The question is which pressure brings the mean nearest-neighbour distance of Hf3BC2 (I4/mmm) to 2.2924 Å within 0.0020 Å. It is answered by runs with PET-OMAD-S in UPET 0.3.1. Results can be obtained at 0, 4, 8, 12 and 16 GPa only.

The first run, at 12 GPa, gives 2.2581 Å. So far the value is too low. It is known that pressure usually brings the atoms closer together. This points to 4 GPa as the next setting. The result is 2.2803 Å. By a straight line through the last two results, the target lies at about −0.4 GPa. The nearest setting available is 0 GPa. There the result is 2.2919 Å. This matches the target of 2.2924 Å within the tolerance. The search stops here.